Among 9 crystals that contain cadmium, a crystal with an effective electron mass of 0.514 mₑ ± 0.010 mₑ is sought. Candidates are calculated one after another using VASP at the PBE level. For each candidate, the minimum direct gap has been obtained in earlier calculations. These values are listed here.

```
candidate	minimum direct gap (eV)
HfCd2SnO6 (R3)	1.781
Al2CdS4 (I-4)	2.799
Zn5Cd3Se3S5 (Cm)	1.088
Cd3HgS4 (Cm)	0.621
Ba4CdO5 (I4/mmm)	1.731
CaCdF4 (P4/mmm)	4.237
MgZn3CdS5 (R3m)	1.581
Mg3Zn2CdS6 (P3m1)	1.911
Y2CdSe4 (spinel)	0.619
```

Among crystals that contain cadmium, a larger minimum direct gap has mostly been found together with a larger effective electron mass in earlier results, and the search is guided accordingly. A first calculation for HfCd2SnO6 gave an effective electron mass of 0.263 mₑ. As the last result is too low, CaCdF4, with a larger minimum direct gap (4.237 eV), was calculated next and gave 0.515 mₑ. This crystal reproduces 0.514 mₑ within the tolerance and is therefore the one that was looked for.